The question for IrWO4 (I4_1md) is at which strain along [100] under uniaxial stress its density reaches 10.942 g/cm³, within 0.009 g/cm³. We answer it with PBEsol calculations in VASP. Keep in mind that the calculations can only be done at -1.6, -0.8, 0, +0.8 and +1.6 %.

Starting point: 0 %, which gives 11.023 g/cm³. So far the result is too high. We know that stretching a crystal usually lowers its density, so that points to +1.6 % as the next setting. It gives 10.940 g/cm³. Good enough: it is inside the tolerance band around 10.942 g/cm³, so no further runs are needed. Exactly 10.942 g/cm³ would fall at about +1.561 %, going by interpolation between the runs.